### Identification of a crystal with a target formation energy among crystals that contain bismuth

For a set of 12 crystals that contain bismuth, a candidate with a formation energy of -0.89 eV/atom, within 0.09 eV/atom, was sought. The calculations were performed with VASP 6.6.1 and PBE, one candidate at a time.

For each candidate, the mean nearest-neighbour distance obtained in earlier calculations is summarized in the table below.

```json
[
  {"candidate": "KTaAlBiO6", "structure": "P4mm", "mean nearest-neighbour distance (Å)": 2.08},
  {"candidate": "OsBiP", "structure": "Pmn2_1", "mean nearest-neighbour distance (Å)": 2.47},
  {"candidate": "Au3PtSn2Bi2", "structure": "P3m1", "mean nearest-neighbour distance (Å)": 2.84},
  {"candidate": "AlIn3Bi4", "structure": "P-43m", "mean nearest-neighbour distance (Å)": 2.87},
  {"candidate": "Ge2Bi2Te4S", "structure": "Cm", "mean nearest-neighbour distance (Å)": 2.79},
  {"candidate": "Cu2BiSb", "structure": "P-6m2", "mean nearest-neighbour distance (Å)": 2.66},
  {"candidate": "BiSbAs2O10", "structure": "P-1", "mean nearest-neighbour distance (Å)": 1.80},
  {"candidate": "Al5BiSb4", "structure": "I-4m2", "mean nearest-neighbour distance (Å)": 2.71},
  {"candidate": "Nb2BiAsS4", "structure": "P-3m1", "mean nearest-neighbour distance (Å)": 2.54},
  {"candidate": "Rb2Al2BiSbO7", "structure": "P3m1", "mean nearest-neighbour distance (Å)": 2.01},
  {"candidate": "Pb4BiSb3O14", "structure": "R-3m", "mean nearest-neighbour distance (Å)": 2.24},
  {"candidate": "Sc6BiSb", "structure": "P-6m2", "mean nearest-neighbour distance (Å)": 3.17}
]
```

Earlier results for crystals that contain bismuth show that those with a larger mean nearest-neighbour distance mostly have a higher formation energy. This trend was used to guide the choice of candidates.

1. The calculation for Au3PtSn2Bi2, chosen as the first candidate, yielded -0.19 eV/atom.
2. A crystal with a smaller mean nearest-neighbour distance was required, since the result was too high. For OsBiP, with 2.47 Å, the calculation yielded -0.01 eV/atom.
3. The value for OsBiP runs against the assumed trend and lies further from the target, which shows that more than the mean nearest-neighbour distance is involved. Further candidates were considered. As the value was too high, Rb2Al2BiSbO7 was taken next because of its smaller mean nearest-neighbour distance of 2.01 Å. A value of -2.11 eV/atom was obtained.
4. According to a linear estimate, the target corresponded to a mean nearest-neighbour distance of about 2.28 Å. The next candidate was Pb4BiSb3O14 (2.24 Å), which gave -0.94 eV/atom.

With this value, the crystal sought was found, and no further candidates were examined.